Which of these 11 crystals of space group P-62m that contain germanium has an elastic constant C12 of 56.8 GPa, within 5.0 GPa? We find out by calculating one candidate after another with PBEsol in the unnamed code. The table lists the mean nearest-neighbour distance of every candidate, taken from earlier calculations.

| candidate | mean nearest-neighbour distance (Å) |
|---|---|
| ScNiGe | 2.54 |
| Fe6Ge2C | 2.23 |
| Ti3Nb3SiGe2 | 2.58 |
| TiNbGe | 2.59 |
| Zr3Ti3SiGe2 | 2.66 |
| TiVGe | 2.53 |
| TiTaGe | 2.59 |
| TiRuGe | 2.52 |
| ZrTiGe | 2.67 |
| W6Si2Ge | 2.58 |
| YAgGe | 2.78 |

Among crystals of space group P-62m that contain germanium, a larger mean nearest-neighbour distance has mostly gone with a lower elastic constant C12 in earlier results, so the search uses that.

The first crystal calculated is TiRuGe. Result: 150.3 GPa. The result is above the target, so we move to a larger mean nearest-neighbour distance. ZrTiGe has 2.67 Å and gives 77.0 GPa. Too high, so we go to a larger mean nearest-neighbour distance: YAgGe (2.78 Å), which gives 53.5 GPa. This crystal meets the condition, and the search ends here.